**Which of the crystals of space group C2/c reaches a given minimum direct gap**

Which of 11 crystals of space group C2/c has a minimum direct gap of 1.8 eV, within 0.1 eV? We calculate the minimum direct gap with mBJ in VASP, one candidate after another. The crystal structures come from an earlier relaxation with r2SCAN. For all candidates, the mean atomic mass is known in advance, as the following table shows.

| candidate | mean atomic mass (u) |
|---|---|
| YBiO4 | 60.31 |
| YAl2N3 | 30.82 |
| NaMgAlSe3 | 51.87 |
| YIn2N3 | 60.09 |
| LuYSi2O7 | 39.28 |
| LuBiO4 | 74.66 |
| YTaO4 | 55.64 |
| YGa2N3 | 45.06 |
| VAg3O4 | 54.82 |
| TaPO5 | 41.70 |
| LaBiO4 | 68.65 |

For crystals of space group C2/c, earlier results link a higher mean atomic mass to a mostly smaller minimum direct gap, and the search relies on this link.

We begin with LaBiO4, which gives 2.3 eV. We continue with LuBiO4, whose mean atomic mass is higher at 74.66 u, because the last result is too high. This yields 1.8 eV. With this value within the tolerance, the search has found its crystal after two runs.